### Screening crystals of four elements for a target formation energy

We search 12 crystals of four elements for a formation energy of -0.608 eV/atom, allowing 0.100 eV/atom. The candidates are calculated one after another with MACE-MPA-0, using MACE 0.3.16. The table below lists the mean nearest-neighbour distance of every candidate, taken from earlier calculations.

| candidate | structure | mean nearest-neighbour distance (Å) |
|---|---|---|
| K2TaNbO6 | P4mm | 2.128 |
| YScAl2N4 | P1 | 2.057 |
| ZrMoCN | P3m1 | 2.214 |
| ScZrAgHg5 | Amm2 | 2.985 |
| Al2GaSb2As | Imm2 | 2.554 |
| ZrHf2SiO8 | Cmmm | 1.942 |
| Si8GeSn2Pb | Cm | 2.444 |
| LuTiSO6 | P312 | 1.818 |
| LuNiBC | P4/nmm | 1.835 |
| NbPb2BiO6 | P4/mmm | 2.245 |
| Sc3In3B2N8 | P3m1 | 1.918 |
| NbMoSiC | P3m1 | 2.308 |

In crystals of four elements, as earlier results show, the formation energy is mostly higher where the mean nearest-neighbour distance is larger. This points to which candidate to take. The search starts with YScAl2N4, which gives -1.371 eV/atom. To bring the value up, we pick a crystal whose mean nearest-neighbour distance is larger: NbMoSiC, at 2.308 Å. The result is -0.206 eV/atom. A linear estimate based on the last two results points to a mean nearest-neighbour distance of about 2.221 Å. We take ZrMoCN, whose mean nearest-neighbour distance of 2.214 Å is closest among those left, and get -0.509 eV/atom. This is the crystal we were looking for, so the search ends here.